This workflow looks for the biaxial strain in the (110) plane that brings the strain normal to the plane of Hf2SiGeO8 (I-4) to −1.9 %, with a tolerance of 0.2 %. The calculations use MACE-MPA-0 in MACE. Runs are available only at the following settings: -2.4, -1.2, +1.2 and +2.4 %.

The first run, at +1.2 %, gives −0.9 %.

A result that is too high can be corrected with a known relation, namely that a crystal that is stretched in a plane usually gets thinner across it. Following it, the search continues at +2.4 %, which gives −1.8 %. This value matches −1.9 % within the tolerance, which ends the search.